The task is to find the biaxial strain in the (001) plane at which Si3Ge2SnN8 (C2) has a density of 5.084 g/cm³, within 0.009 g/cm³. For this, calculations are made with r2SCAN in VASP 6.6.1. It should be kept in mind that runs are possible at -2.4, -1.6, -0.8 and 0 % and at no other settings.

The search is started at 0 %, where 4.969 g/cm³ is obtained.

A value that is too low has been obtained. As stretching a crystal usually lowers its density, the next run is made at −1.6 %. This run yields 5.084 g/cm³.

This is within the tolerance, so the search is complete.